### A crystal with a set formation energy among crystals that contain titanium

The aim is to find, among 13 crystals that contain titanium, one with a formation energy of −0.972 eV/atom, within 0.100 eV/atom. Candidates are calculated one by one with r2SCAN+D3(BJ)-ATM in the unnamed code.

The table lists the mean nearest-neighbour distance for each candidate, taken from earlier calculations.

| candidate | structure | mean nearest-neighbour distance (Å) |
|---|---|---|
| SrTiO3 | R-3 | 1.9972 |
| TiSiN2O | P2_1 | 1.7066 |
| ZrTiC2 | P4/mmm | 2.2585 |
| Sr4TiSnO8 | C2/m | 2.1080 |
| ZrTi2VSi4 | Pmmm | 2.5732 |
| TiSnO4 | I-4m2 | 1.9825 |
| Ti3Br5ClF6 | C2 | 2.1088 |
| ZrHfTiGeO8 | I-4 | 1.9227 |
| Sr2TiO4 | I4/mmm | 2.1028 |
| MgZrTiO5 | Cmc2_1 | 1.9425 |
| TiPBr | P3m1 | 2.4921 |
| Ti2CN | R-3m | 2.1312 |
| MgTiO3 | P4mm | 1.8725 |

The choice draws on earlier results for crystals that contain titanium: there, a larger mean nearest-neighbour distance usually comes with a higher formation energy. The first candidate is ZrTi2VSi4, with a formation energy of −0.473 eV/atom. A smaller mean nearest-neighbour distance should lower the result, so TiPBr (2.4921 Å) follows and gives −1.039 eV/atom. With this result, the crystal sought is found after two runs.